## Matching a target minimum direct gap within a set of crystals of three elements

Suppose we need a crystal with a minimum direct gap of 1.7 eV, within 0.1 eV, and we have 9 crystals of three elements to choose from. The minimum direct gap is calculated with RPBE in Quantum ESPRESSO 7.5, one candidate at a time. For these calculations we started from crystal structures that had been relaxed with PBEsol.

The following table lists the candidates together with their mean atomic mass, which is already known.

\begin{tabular}{lrr}
\hline
candidate & structure & mean atomic mass (u) \\
\hline
TaAlO4 & P-4m2 & 45 \\
Zn3SeS2 & P3m1 & 57 \\
VCu3Se4 & P-43m & 70 \\
Si3Ge3N8 & R3 & 30 \\
LiScS2 & R-3m & 29 \\
NaMgSb & P4/nmm & 56 \\
Cd3Te2Se & P3m1 & 112 \\
Si2GeN4 & P2\_1/m & 26 \\
Zn3CdSe4 & P-43m & 78 \\
\hline
\end{tabular}

Earlier results for crystals of three elements show that those with a higher mean atomic mass mostly have a smaller minimum direct gap, and we can use this to guide our choice. To get started, we calculate TaAlO4 and obtain 3.2 eV. To bring the value down toward the target, we pick a crystal with a higher mean atomic mass, namely Zn3CdSe4 with 78 u. It yields 1.2 eV. Estimate by straight line: mean atomic mass ≈ 70 u. Next VCu3Se4 (70 u): 1.2 eV. This is too low, so we next try a crystal with a lower mean atomic mass: Zn3SeS2, whose mean atomic mass is 57 u. It gives 1.7 eV. That is close enough to 1.7 eV, which makes this crystal the one we wanted. We needed four runs to find it.